### A target density of states near the Fermi level among crystals of space group Imma that contain nickel

Which of 8 crystals of space group Imma that contain nickel has a density of states near the Fermi level of 0.455 states/eV per atom, within 0.030 states/eV per atom? We calculate the density of states near the Fermi level for one candidate at a time with PBEsol in VASP 6.6.1.

The mean atomic mass of every candidate is known in advance. It is listed below.

| candidate | mean atomic mass (u) |
|---|---|
| FeNi2Pt | 92 |
| MnCoNiPt | 92 |
| NiBiO3 | 63 |
| FeNiB2 | 34 |
| MgZnNi | 49 |
| HfNiMo | 111 |
| AlNiCu | 50 |
| SrNiPt | 114 |

In crystals of space group Imma that contain nickel, a higher mean atomic mass tends to come with a higher density of states near the Fermi level. Earlier results show this, and it steers the next pick.

1. First comes HfNiMo, with a result of 1.098 states/eV per atom.
2. Since the value is too high, the next candidate has a lower mean atomic mass. That is AlNiCu, with 50 u. Its result is 0.500 states/eV per atom.
3. A linear estimate from the last two points gives a mean atomic mass of about 45 u. Of those left, MgZnNi comes nearest, with 49 u. It gives 0.435 states/eV per atom.

MgZnNi gives 0.435 states/eV per atom and so meets the target. That took three runs.